For BP (single layer), which share of B replaced by Al gives an in-plane Young's modulus of 99.7 N/m, within 4.0 N/m? Each run is a PBEsol calculation in GPAW 26.7.0. Runs can be made only at 0, 25, 50, 75 and 100 %. Settings in between cannot be run.

First run: 75 %, giving 68.6 N/m. The result is below the target. To find the direction, a second run is made at 50 %. Result: 81.9 N/m.

The last two runs define a straight line. It hits the target near 17 %. The run at 25 %, the nearest setting, gives 99.4 N/m. The result is close enough to the target 99.7 N/m. No further run is needed.